We want to know the biaxial strain in the (001) plane for which the birefringence of SrO (rock salt) comes to 0.0020 within 0.0005. Calculations with PBEsol, carried out in VASP 6.6.1, will tell us. For this task, the runs have been set up at -1.6, -0.8, 0, +0.8 and +1.6 % and at no other settings.

At 0 %, where we start, the calculation gives 0.0000.

The result falls short of the target. To find out which way to move, we need a second run, at -1.6 %, and this one gives -0.0053.

A linear estimate from the last two runs puts the target at roughly +0.60 %. The nearest setting available is +0.8 %, which gives 0.0023.

This result is within the tolerance, which completes the search.